**Selection of a crystal with a given ionisation energy from single layers**

For 8 single layers, the ionisation energy is computed one by one with BLYP using Quantum ESPRESSO, until a value of 4.70 eV within 0.03 eV is found. The calculations were performed on structures previously relaxed at the PBEsol level. For each candidate, the band gap from earlier calculations is given in the table below.

```
candidate	band gap (eV)
GeO	2.891
As2Te2Se	0.888
GeSnO2	2.760
MoS2	1.799
Bi2Te2Se	0.948
Sb2Te2Se	0.732
SnO	2.722
WS2	1.943
```

Earlier results for single layers show that a larger band gap mostly goes with a higher ionisation energy. This is used to guide the choice of candidates.

The search is begun with Bi2Te2Se, for which 5.13 eV is obtained.

As the value lies above the target, Sb2Te2Se is selected, having a smaller band gap of 0.732 eV. It gives 4.68 eV.

This is the crystal that was sought, and the search ends after two runs.